Task: find the strain along [0001] under uniaxial stress at which the mean nearest-neighbour distance of AlInCu2O4 (P-3m1) reaches 1.9122 Å, within 0.0007 Å. Calculations use MACE-MPA-0 in MACE. Results can be obtained only for -1.5, -1, -0.5 and 0 %.

First run, at 0 %: 1.9171 Å. It is known that stretching a crystal usually moves its atoms apart. The value is too high, so -1 % is the next setting. It gives 1.9074 Å. The last two points, joined by a straight line, hit the target near -0.51 %. Next run: -0.5 %. Result: 1.9122 Å. The target was 1.9122 Å. This result is within the tolerance, so the search stops.